**Searching crystals of the CsCl type for a target Debye temperature**

We search 9 crystals of the CsCl type for a Debye temperature of 416.2 K, allowing 10.0 K. One candidate at a time is calculated with SevenNet-l3i5 in SevenNet. Previous calculations supply the volume per atom for all candidates. They are collected in the following table.

| candidate | volume per atom (Å³) |
|---|---|
| RuSi | 12.7 |
| InPd | 18.1 |
| MnNi | 12.4 |
| FeCo | 11.5 |
| MnSi | 11.2 |
| MgAg | 18.6 |
| AlRu | 13.6 |
| TiCu | 14.6 |
| SrTl | 34.8 |

Earlier results hold a useful trend for crystals of the CsCl type. Their Debye temperatures mostly fall as their volumes per atom rise, so a larger volume per atom points to a lower Debye temperature, and this guides the choice.

First comes MnSi, whose Debye temperature is 478.1 K. The value exceeds the target. A crystal with a larger volume per atom is next, TiCu with 14.6 Å³, and it gives 311.1 K. A straight line through the last two points reaches the target at a volume per atom near 12.5 Å³. Closest among the rest is MnNi, with 12.4 Å³, giving 418.4 K. This crystal is the one sought, and the search ends.